This search covers 9 crystals of space group R3m that contain arsenic. It looks for an effective electron mass of 0.09 mₑ, within 0.01 mₑ. Each run is a PBEsol calculation in VASP 6.6.1 for a single candidate. Input data: the band gap of each candidate, from earlier calculations.

| candidate | band gap (eV) |
|---|---|
| Mg2AsI | 0.67 |
| KLaAsCl | 1.76 |
| Al5Sb3As2 | 0.37 |
| K4ZnAsP | 0.86 |
| Rb4ZnAsP | 0.67 |
| NaAsTeSe | 0.83 |
| Na4ZnAsP | 0.68 |
| Al2Ga5As4P3 | 1.01 |
| Al3In2AsP4 | 1.27 |

Guide for the search: earlier results for crystals of space group R3m that contain arsenic. In these, the effective electron mass is mostly larger where the band gap is larger. Run 1: KLaAsCl. Result: 1.03 mₑ. Too high. The next pick is Al5Sb3As2, whose band gap is smaller, at 0.37 eV. It gives 0.09 mₑ. The tolerance is met. This crystal is the result of the search.